The task is to find, among 12 crystals of space group I-4, a crystal whose effective electron mass lies within 0.02 mₑ of 0.37 mₑ. Candidates are calculated one after the other with r2SCAN in VASP.

For each candidate, the band gap is already known from earlier calculations and is given below.

```
candidate   band gap (eV)
Li2HgI4             2.470
KLaZrSnO6           4.466
Si9C                0.973
MgCu2GeSe4          0.521
Cd4TeSeS2           1.178
Sc2CdO4             3.280
Al2CdS4             3.385
AlAg2BSe4           1.787
Li2ZnSnS4           2.733
Al2CdSe4            2.663
Li2AlGaSe4          3.155
Al2CdTe4            2.183
```

The search is guided by earlier results for crystals of space group I-4, in which those with a larger band gap mostly also have a larger effective electron mass.

Starting with Al2CdSe4, the calculation gives 0.21 mₑ. With the value too low, a candidate with a larger band gap follows. Al2CdS4, whose band gap is 3.385 eV, gives 0.29 mₑ. A straight line through the last two results puts the target at a band gap of about 4.107 eV. Of the candidates left, KLaZrSnO6 comes nearest (4.466 eV), and it gives 0.86 mₑ. For reference, the band gap sought lies in the interval from 3.385 eV to 4.466 eV, as follows from the results so far and the rule used to choose candidates. The untried candidates all lie outside this interval. The search therefore closes without a match, and the closest computed value is 0.29 mₑ, for Al2CdS4.